### Strain along [1-100] under uniaxial stress required for a target volume per atom of ReMoSeS3 (P3m1)

At which strain along [1-100] under uniaxial stress does the volume per atom of ReMoSeS3 (P3m1) reach 17.69 Å³, within 0.03 Å³? Calculations with PBE+D3(BJ) in the unnamed plane-wave code answer this. Calculations are available only at -3, -1.5, 0, +1.5 and +3 %.

First run: 0 %, with 17.53 Å³.
The current value is too low. It is known that stretching a crystal usually gives it more volume, so the search moves to +3 % and obtains 17.82 Å³.
By a straight line through the last two results, the target lies at about +1.7 %. Run at the nearest setting, +1.5 %: 17.67 Å³.
This meets the target within the tolerance, and no further runs are needed.